This memo sets out a search for the strain along [001] under uniaxial stress giving Sc3GaInN5 (I4mm) a transverse strain of -0.24 % within 0.03 %, using PBEsol calculations in Quantum ESPRESSO 7.5. For this study, calculations are possible at -1, -0.5, +0.5 and +1 % and at no other setting.

A first calculation at +0.5 % yields -0.13 %. The value so far is too high. Since a crystal that is stretched in one direction usually shrinks across it, the next setting is +1 %, on the side this indicates. It gives -0.25 %. This is within tolerance of the target, so the search ends after two runs.